Selecting from crystals that contain carbon by density of states near the Fermi level

This search looks through 10 crystals that contain carbon for a density of states near the Fermi level of 0.389 states/eV per atom, within 0.010 states/eV per atom. I ran LDA calculations in SIESTA for one candidate after another. Structural relaxation was done separately, with rVV10, before these runs. For every candidate, the mean atomic mass was known beforehand. It is listed below.

```
candidate         mean atomic mass (u)
InHgB2C2 (P-3m1)                 60.18
Nb3GeSnC3 (P3m1)                 63.26
TaSi2SnC2 (P3m1)                 63.31
SiSn4C3 (Pmm2)                   67.37
TiSi2SnC2 (P3m1)                 41.13
B2TeC (R3m)                      40.31
SiC (P-6m2)                      20.05
NaHgB2C2 (P-3m1)                 44.87
V3GeSnC3 (P3m1)                  47.52
Si3GeSnC3 (P3m1)                 38.95
```

Earlier results for crystals that contain carbon link the two properties: a higher mean atomic mass mostly means a higher density of states near the Fermi level. I pick the candidate accordingly.

I began with B2TeC, whose density of states near the Fermi level I calculated as 0.211 states/eV per atom. To bring the value up, I picked V3GeSnC3, with a higher mean atomic mass (47.52 u), and got 0.705 states/eV per atom. By a linear estimate from the last two results, the target corresponds to a mean atomic mass near 42.91 u. The closest candidate left is TiSi2SnC2, at 41.13 u. It gave 0.491 states/eV per atom. I stopped after three runs without finding the crystal. Given the search rule and my results, its mean atomic mass should lie between 40.31 u and 41.13 u, and every untried candidate falls outside that range. The best I reached was 0.491 states/eV per atom for TiSi2SnC2.